The search covers 11 crystals of three elements, with the aim of finding a minimum direct gap of 2.437 eV (tolerance 0.200 eV). Candidates were calculated one after another with r2SCAN in the unnamed plane-wave code. Known values of the mean atomic mass for the candidates are as follows.

```json
[
  {"candidate": "TiSiO4", "structure": "P2_1", "mean atomic mass (u)": 23},
  {"candidate": "ScInN2", "structure": "C2/m", "mean atomic mass (u)": 47},
  {"candidate": "Mg4Bi2O", "structure": "I4/mmm", "mean atomic mass (u)": 76},
  {"candidate": "AlGaO3", "structure": "C2/m", "mean atomic mass (u)": 29},
  {"candidate": "NaNbO3", "structure": "cubic perovskite", "mean atomic mass (u)": 33},
  {"candidate": "ScVO4", "structure": "I4_1/amd", "mean atomic mass (u)": 27},
  {"candidate": "LuScO3", "structure": "R-3c", "mean atomic mass (u)": 54},
  {"candidate": "CdTiO3", "structure": "R-3", "mean atomic mass (u)": 42},
  {"candidate": "InAgSe2", "structure": "I-42d", "mean atomic mass (u)": 95},
  {"candidate": "VInO4", "structure": "Cmmm", "mean atomic mass (u)": 38},
  {"candidate": "HgZnTe2", "structure": "I-42d", "mean atomic mass (u)": 130}
]
```

Earlier results for crystals of three elements show that those with a higher mean atomic mass mostly have a smaller minimum direct gap. This trend guided the choice of candidates. The calculation for AlGaO3, taken first, yields 4.433 eV. To lower the result, a candidate with a higher mean atomic mass was selected: Mg4Bi2O, with 76 u. It gives 1.004 eV. From a straight line through the previous two results, the target corresponds to a mean atomic mass of about 56 u. LuScO3, at 54 u, is nearest among those left. Its result is 3.553 eV. The search ended without a match. From the results obtained and the selection rule, the target crystal is expected to have a mean atomic mass between 54 u and 76 u, but none of the untried candidates falls in this interval. The closest value was obtained for LuScO3, at 3.553 eV.